Among 11 films that contain phosphorus, one with an ionisation energy of 5.32 eV, to within 0.04 eV, is sought. Each candidate is calculated in turn with r2SCAN in VASP. Before these calculations, all structures had been relaxed with PBEsol.

The table lists the band gap of each candidate from earlier calculations.

```
candidate        crystal structure    film  band gap (eV)
GaInSbP(11-20)                P3m1   8.4 Å            1.2
In2PBr(100)                 Pmn2_1   8.3 Å            0.7
InBAsP(11-20)                 P3m1   7.4 Å            1.0
Ga3AsP2(010)                  Imm2  17.5 Å            1.1
AlP(110)               zinc blende  17.4 Å            1.5
In3SbPN(11-20)                P3m1   6.1 Å            0.3
B2PN(11-20)                   P3m1   8.6 Å            1.0
EuZn2AsP(11-20)               P3m1   4.1 Å            0.4
Al3GaSb3P(010)                  Cm  10.6 Å            0.7
AlGaPN(11-20)                 P3m1   7.0 Å            1.6
GaP(110)               zinc blende   3.8 Å            2.1
```

Earlier results for films that contain phosphorus show that those with a larger band gap mostly have a higher ionisation energy. This trend guided the choice of candidates.

First, AlP(110) is calculated: 6.00 eV. Too high, so the search moves to a smaller band gap. InBAsP(11-20), with 1.0 eV, gives 5.03 eV. By a straight line through the two latest results, the target lies near a band gap of 1.1 eV. The nearest remaining candidate is Ga3AsP2(010), with 1.1 eV, which gives 5.33 eV. The target is met by Ga3AsP2(010), at 5.33 eV, after three runs.